Crystals that contain gold: selection by entropy at 298 K

Among 15 crystals that contain gold, a crystal with an entropy at 298 K of 41.9 J/(K·mol of atoms) ± 0.7 J/(K·mol of atoms) is sought. Candidates are calculated one by one with PBEsol in VASP 6.6.1. The mean nearest-neighbour distance of each candidate, known from earlier calculations, is listed below.

```
candidate             mean nearest-neighbour distance (Å)
RbAuTe (P6_3/mmc)                                  3.0533
AuPt3 (Cu3Au type)                                 2.7968
InAu3 (Cu3Au type)                                 2.9375
Y3Cu2Au (P-3m1)                                    2.9413
Sc3Au2Pt (P-3m1)                                   2.8626
ScInAu2 (Heusler)                                  2.8952
Au2SnBi (P-6m2)                                    2.8252
Nb7Au (Im-3m)                                      2.8195
TiInAu2 (Heusler)                                  2.8405
Sc3AuRh2 (P-3m1)                                   2.7593
InAuO2 (P6_3/mmc)                                  2.0719
Cu2Au (cubic Laves)                                2.5505
YAuPb (half-Heusler)                               2.9167
HfZnAu2 (Heusler)                                  2.8093
LuAu (CsCl type)                                   3.0044
```

Earlier results for crystals that contain gold show that those with a larger mean nearest-neighbour distance mostly have a higher entropy at 298 K. This guides the choice of candidates.

The search begins with LuAu, for which the calculated entropy at 298 K is 52.7 J/(K·mol of atoms). The value is above the target. The next candidate, Sc3AuRh2, has a smaller mean nearest-neighbour distance (2.7593 Å) and gives 38.0 J/(K·mol of atoms). A straight line through the last two results puts the target at a mean nearest-neighbour distance of about 2.8243 Å. Of the remaining candidates, Au2SnBi comes nearest (2.8252 Å). It gives 51.9 J/(K·mol of atoms). The straight line through the two latest results reaches the target near a mean nearest-neighbour distance of 2.7778 Å. The nearest candidate left is AuPt3, at 2.7968 Å, which gives 41.6 J/(K·mol of atoms). This meets the target within the tolerance, and the search among the crystals ends here.